Objective: a minimum direct gap of 1.49 eV ± 0.01 eV for Hg6Si2O7 (C2/m), reached by adjusting the strain along [100] under uniaxial stress. Method: LDA, run in CP2K. The geometries were taken from a previous relaxation with PBE+D3(BJ). The search is confined to -1.6, -0.8, 0, +0.8 and +1.6 %, since runs are possible at these settings only.

The initial calculation is made at 0 % and returns 1.44 eV. Since the value is too low and one run does not show the trend, the next run is at -1.6 %. Result: 1.54 eV. A straight line through the two latest points meets the target near -0.80 %, so -0.8 % is chosen. Result: 1.49 eV. This is within tolerance of the target, and the search ends.